A crystal with the target formation energy among crystals that contain caesium

This entry records a search among 13 crystals that contain caesium for a formation energy of −2.685 eV/atom, within 0.040 eV/atom. I run PBE+U in VASP for one candidate at a time. For reference, here is the volume per atom of every candidate from earlier calculations.

| candidate | structure | volume per atom (Å³) |
|---|---|---|
| Cs2Mn3AgF12 | R-3m | 17.5 |
| CsTiFeO4 | Imm2 | 20.6 |
| Cs2Ni2As2O7 | Imm2 | 20.3 |
| CsFeMo2O8 | P-3m1 | 20.0 |
| Cs2RbMn2F7 | I4/mmm | 18.7 |
| CsCrOF3 | Pbam | 17.9 |
| CsK3V2F12 | P-4m2 | 18.1 |
| Cs2KCr2F9 | P6_3/mmc | 18.6 |
| Cs2V2Ga2O7 | C2/m | 22.2 |
| Cs2KNiF6 | Fm-3m | 18.9 |
| Cs2NaCoF6 | R-3m | 17.9 |
| CsKCoF5 | Cmcm | 19.9 |
| Cs2MnFeF8 | P2_1/c | 17.5 |

Among crystals that contain caesium, a larger volume per atom has mostly gone with a higher formation energy in earlier results, so I let that guide which candidate to try.

1. My first calculation is for CsFeMo2O8. The result is −2.096 eV/atom.
2. The result is too high. Next is CsCrOF3, whose volume per atom is smaller at 17.9 Å³, and it gives −2.649 eV/atom.

I stopped here, since this crystal fits the target of −2.685 eV/atom.